# Adjusting share of As replaced by P in ScAs (rock salt) until the lattice parameter a matches the target

Target for ScAs (rock salt): a lattice parameter a of 5.379 Å, within 0.008 Å. I change the share of As replaced by P and calculate each setting with PBEsol in GPAW 26.7.0. Runs are possible at 0, 25, 50, 75 and 100 % and at no other setting.

At 50 % the result is 5.334 Å. That is too low, and one run does not tell me which way to go, so I made a second run at 0 %. It gives 5.413 Å. By a straight line through the last two results, the target lies at about 22 %. I ran the nearest setting, 25 %, and got 5.374 Å. Close enough to 5.379 Å. Search done.